The aim here is to find the pressure at which CuO (rock salt) has a volume per atom of 9.33 Å³, to within 0.04 Å³. The runs were done with PBE in VASP 6.6.1. Calculations are available only at the following settings: 0, 4, 8, 12 and 16 GPa.

The first run, at 12 GPa, gives 9.02 Å³. The value so far is too low. Since pressure lowers the volume per atom, the next setting to try is 4 GPa, which gives 9.36 Å³.

The search is finished: the result lies within the tolerance, reached in two runs. To hit 9.33 Å³ exactly, interpolation between the runs suggests a setting of about 4.71 GPa.